This section determines, by PBEsol calculations in VASP 6.6.1, the share of S replaced by Te for which the lattice parameter b of HfSn2SeS5 (single layer) is 19.703 Å, within 0.100 Å. No settings other than 0, 20, 60, 80 and 100 % are accessible to calculation.

The first run, at 60 %, gives 20.656 Å.

This value is too high, and a single run does not show which way to go. A second run is therefore made at 80 %, giving 21.266 Å.

Drawing a straight line through the two latest results gives about 29 % for the target. The run is made at 20 %, the nearest available setting, and yields 19.732 Å.

As this is within the tolerance of the target value, no further runs were made. The search required three runs.